Choosing the biaxial strain in the (001) plane for HgI (I4/mmm) to reach a set minimum direct gap

For HgI (I4/mmm), the aim is a minimum direct gap of 2.446 eV within 0.006 eV. The biaxial strain in the (001) plane is varied, and each setting is calculated with mBJ in VASP 6.6.1. These calculations start from structures that had previously been relaxed with HSE06+D3. The calculations are restricted to the following settings: -3, -2, -1 and 0 %.

The first run, at −2 %, gives 2.403 eV. The value is below the target. Since one run alone does not indicate the direction, we try 0 %, which gives 2.486 eV. From a straight line through the latest two values, the target falls at roughly −1.0 %. Running the nearest setting, −1 %, gives 2.446 eV. This is within the tolerance of the target, so the search ends here.